**Screening crystals of four elements by elastic constant C13**

Among 9 crystals of four elements, which one has an elastic constant C13 of 43.97 GPa (within 3.00 GPa)? We compute candidates singly with PBE in CP2K 2026.2.

From earlier calculations we already know the volume per atom of every candidate. The table collects these values.

\begin{tabular}{lrr}
\hline
candidate & structure & volume per atom (Å³) \\
\hline
NbCrCN & P3m1 & 9.754 \\
HfTiPb2O6 & P4/mmm & 13.434 \\
KLaTeS & R3m & 34.382 \\
GaTlAsP & R3m & 26.389 \\
PbBiSbO6 & P312 & 16.339 \\
Al4AsPS3 & P-6m2 & 19.733 \\
GaBPN & P3m1 & 12.085 \\
Ti2AlCuO6 & R3 & 10.075 \\
YNbGe2O8 & I-4 & 11.011 \\
\hline
\end{tabular}

We let earlier results guide the choice: for crystals of four elements, the elastic constant C13 is mostly lower where the volume per atom is larger.

YNbGe2O8 comes first. Its elastic constant C13 is 112.07 GPa.

The result exceeds the target. Next comes Al4AsPS3, whose volume per atom is larger at 19.733 Å³, and it yields 38.42 GPa.

A straight line through the last two results places the target at a volume per atom of about 19.076 Å³. Among the remaining candidates, PbBiSbO6 comes nearest, with 16.339 Å³, and gives 45.13 GPa.

The result satisfies the target 43.97 GPa, so the search ends here. It takes three runs.